We searched for the biaxial strain in the (001) plane that brings the volume per atom of NiPdSi2 (P2_1/m) to 13.14 Å³ within 0.01 Å³, using PBEsol in VASP. Runs are available only at -0.75, 0, +0.75 and +1.5 %.

A first calculation at 0 % yields 13.23 Å³. The current value is too high. Stretching a crystal usually gives it more volume, so −0.75 % is the next choice, and it gives 13.14 Å³. That matches 13.14 Å³ within tolerance, so the search stops here, after two runs.